Exercise: at which thickness of a film with (001) faces does the surface energy of NiSi (Pmmn) reach 1.928 J/m², within 0.001 J/m²? Calculations with PET-OMAD-S in UPET answer this. Only the settings 4.7, 9.4, 14 and 18.7 Å can be used for runs.

At 4.7 Å, the first run gives 1.826 J/m². Since the first run sat at the end of the range and came out too low, the search can move in one direction only. Step: 9.4 Å, giving 1.925 J/m². The last step went the right way but not far enough, so the next run is at 14 Å, further on. It gives 1.928 J/m². The run at 14 Å gives 1.928 J/m², close enough to 1.928 J/m². That ends the search after three runs.